The pressure is sought at which Nb3RuCN2 (I4mm) has a density of 8.63 g/cm³ within 0.01 g/cm³. Each run is a PBEsol calculation in SIESTA 5.4.2. Runs can be performed at 0, 2, 4 and 6 GPa and at no other setting.

First run: 0 GPa, with 8.57 g/cm³. With the value too low and given that pressure raises the density, the next run uses 2 GPa. It gives 8.62 g/cm³. The result is within the tolerance, so the search stops here, after two runs.